**Tuning the density of BiSbO4 (P-4m2) by pressure**

Exercise: at which pressure does the density of BiSbO4 (P-4m2) reach 8.66 g/cm³, within 0.05 g/cm³? We answer this with PBE calculations in VASP 6.6.1. Consider only 0, 4, 8 and 12 GPa, since runs at any other setting are not possible here.

Start with 12 GPa. The result is 8.96 g/cm³.
The value so far is too high. Since pressure raises the density, the next setting is 8 GPa. It gives 8.76 g/cm³.
The value moved toward the target but did not reach it, so we continue to 0 GPa. The result is 8.22 g/cm³.
The results at 0 GPa and 8 GPa bracket the target. A run at 4 GPa follows and gives 8.52 g/cm³.
The target 8.66 g/cm³ is bracketed by the adjacent settings 4 GPa and 8 GPa, but no setting gives a result within the tolerance. Of the two, 8 GPa is closer, at 8.76 g/cm³. A linear estimate places the target at about 6.3 GPa.